## Pressure and the minimum direct gap of HfTiO4 (I-4m2)

The pressure required for HfTiO4 (I-4m2) to have a minimum direct gap of 2.60 eV, within a tolerance of 0.01 eV, is found through a series of PBEsol calculations in ABINIT 10.8.3. Calculations are available only at the settings 0, 3, 6 and 12 GPa.

At 0 GPa, the initial run gives 2.56 eV. The value from the first run, made at the end of the available range, is too low. The search accordingly moves to the settings that remain on one side, beginning with 6 GPa, which gives 2.62 eV.

A linear estimate from the last two results places the target near 4.0 GPa. The closest setting available, 3 GPa, yields 2.59 eV. The target of 2.60 eV is thereby met within the tolerance, and the search ends after three runs.